This section searches for the biaxial strain in the (0001) plane at which GeBi4Te7 (P-3m1) has a mean nearest-neighbour distance of 3.096 Å, within 0.001 Å. The runs use vdW-DF-cx in SIESTA 5.4.2. At present, the runs are limited to 0, +1, +2 and +3 %.

A first calculation at 0 % yields 3.087 Å. It is known that stretching a crystal usually moves its atoms apart. With the current value too low, the next setting is +2 %, and it gives 3.107 Å.

By a linear estimate from the last two runs, the target lies at about +0.9 %. Running at +1 %, the nearest available setting, gives 3.096 Å. That result is close enough to 3.096 Å, and the search stops after three runs.